Among 8 films with (11-20) faces, we are looking for a surface energy of 2.74 J/m², within 0.06 J/m², calculating one candidate after another with PBE in Quantum ESPRESSO. Here is the mean nearest-neighbour distance of every candidate, as found in earlier calculations.

```
candidate	crystal structure	film	mean nearest-neighbour distance (Å)
ZnCd2Te3(11-20)	P3m1	9.2 Å	2.7324
KYF4(11-20)	R-3m	4.0 Å	2.2311
NbSiC2(11-20)	P3m1	6.4 Å	1.8976
LiBC(11-20)	P6_3/mmc	6.9 Å	1.7323
Ga3AsPN(11-20)	P3m1	7.5 Å	2.1624
LaCuAg(11-20)	P-6m2	11.5 Å	2.8077
Cs2PtI3Cl3(11-20)	R3m	12.1 Å	2.7598
Ga4InAs5(11-20)	R3m	4.1 Å	2.4543
```

In earlier results for films with (11-20) faces, those with a larger mean nearest-neighbour distance have tended to show a lower surface energy, and we use that to choose the next candidate.

The search opens with ZnCd2Te3(11-20). Its surface energy is 0.18 J/m². Since we fell short, the next candidate is LiBC(11-20), whose mean nearest-neighbour distance is smaller at 1.7323 Å. It comes out at 2.76 J/m². With that, we have found the crystal we wanted, and no further candidates need checking.